# Search over pressure for the target mean nearest-neighbour distance of Al2PBr (P-6m2)

Runs with rev-vdW-DF2 in VASP 6.6.1 determine at which pressure the mean nearest-neighbour distance of Al2PBr (P-6m2) equals 2.3995 Å, within 0.0009 Å. For this question, the workflow performs runs at 0, 2, 4 and 8 GPa and at no intermediate setting.

At 0 GPa, the first calculation yields 2.4070 Å.

The value so far is too high. Since pressure usually brings the atoms closer together, the search moves to 4 GPa, which gives 2.3974 Å.

Since the runs at 0 GPa and 4 GPa bracket the target, we try 2 GPa in between and obtain 2.4020 Å.

The target of 2.3995 Å lies between the results for 2 GPa and 4 GPa, which are neighbouring settings, but neither result falls within the tolerance. The closest is 4 GPa, with 2.3974 Å. A straight line between the two results reaches the target at about 3.1 GPa.